Finding the pressure for a target mean nearest-neighbour distance in Al10WMo (P312)

This run series determines the pressure at which the mean nearest-neighbour distance of Al10WMo (P312) reaches 2.662 Å, within 0.004 Å. Each run is a PBE calculation in Quantum ESPRESSO 7.5. Runs are possible only at the following settings: 0, 4, 8 and 16 GPa.

Run one uses 0 GPa. It yields 2.753 Å.

The current value is too high. It is known that pressure usually brings the atoms closer together. The search therefore moves to 4 GPa, which gives 2.727 Å.

The last two results define a straight line. This line meets the target at about 14.0 GPa. The next run uses the nearest setting, 16 GPa, and gives 2.665 Å.

The result matches the target of 2.662 Å within the tolerance. No further runs are needed.

Each run of the workflow has one row in the table below. The rows keep the order of the runs.

| pressure (GPa) | mean nearest-neighbour distance (Å) |
|---|---|
| 0 | 2.753 |
| 4 | 2.727 |
| 16 | 2.665 |